Among 13 crystals of three elements, we look for one whose minimum direct gap comes to 1.54 eV within 0.10 eV, calculating the minimum direct gap with LDA in FLEUR for one candidate after another. It should be said that the structures were not relaxed in these calculations but had been relaxed beforehand with r2SCAN. What is known in advance is the mean atomic mass of each candidate, set out below.

```json
[
  {"candidate": "Sr2I2O", "structure": "Cmmm", "mean atomic mass (u)": 89.0},
  {"candidate": "Si3GeO8", "structure": "Cmmm", "mean atomic mass (u)": 23.7},
  {"candidate": "SrSnO3", "structure": "cubic perovskite", "mean atomic mass (u)": 50.9},
  {"candidate": "Ca2NCl", "structure": "R-3m", "mean atomic mass (u)": 32.4},
  {"candidate": "YPdSb", "structure": "half-Heusler", "mean atomic mass (u)": 105.7},
  {"candidate": "CsGaCl3", "structure": "Fm-3m", "mean atomic mass (u)": 61.8},
  {"candidate": "Pb2OF2", "structure": "Cmmm", "mean atomic mass (u)": 93.7},
  {"candidate": "AlGaSe5", "structure": "I-4", "mean atomic mass (u)": 70.2},
  {"candidate": "InAlSb2", "structure": "R3m", "mean atomic mass (u)": 96.3},
  {"candidate": "NaSbO3", "structure": "Pnma", "mean atomic mass (u)": 38.5},
  {"candidate": "CsNbO3", "structure": "P4mm", "mean atomic mass (u)": 54.8},
  {"candidate": "ZrSnO4", "structure": "Cmmm", "mean atomic mass (u)": 45.7},
  {"candidate": "ZrHf2O6", "structure": "Immm", "mean atomic mass (u)": 60.5}
]
```

Earlier results for crystals of three elements show that those with a higher mean atomic mass mostly have a smaller minimum direct gap. This guides the choice among the candidates. Taking Ca2NCl as the first candidate, we obtain a minimum direct gap of 2.22 eV. Since the result exceeds the target, we turn to a higher mean atomic mass and take CsNbO3, with 54.8 u, which gives 2.47 eV. With CsNbO3 the result moves away from the target rather than towards it. The mean atomic mass is thus not all that matters, though it still guides the further search. Being too high, this points towards a higher mean atomic mass. The candidate Sr2I2O, with a mean atomic mass of 89.0 u, gives 2.45 eV. As the last result is too high, we move to YPdSb, whose mean atomic mass is higher at 105.7 u, and obtain 0.95 eV. A straight line through the last two results puts the target at a mean atomic mass of about 99.1 u. Of the candidates left, InAlSb2 comes nearest, with 96.3 u, and it gives 0.17 eV. That InAlSb2 moves the result away from the target runs against the rule of thumb and indicates that more than the mean atomic mass is involved. The search continues from here. To raise the result, a crystal with a lower mean atomic mass is chosen, namely Pb2OF2 at 93.7 u, and it yields 1.56 eV. At 1.56 eV, the result for Pb2OF2 falls within the tolerance, and no further candidates need to be calculated.